## Determination of the share of Pb replaced by Ba at which Pb3As2O8 (C2) attains a target formation energy

The aim was to find the share of Pb replaced by Ba for which the formation energy of Pb3As2O8 (C2) equals -1.282 eV/atom to within 0.050 eV/atom. To this end, PBEsol calculations were run with Quantum ESPRESSO. No runs can be carried out except at 0, 33.3, 66.7 and 100 %.

The first run, at 66.7 %, gave -1.972 eV/atom. The first value lies below the target. To establish which way to proceed, a second run was carried out at 33.3 %. The result was -1.638 eV/atom.

The last step went in the right direction but not far enough. The next run was therefore made further on, at 0 %, and gave -1.306 eV/atom. This lies within the tolerance, and the search is ended.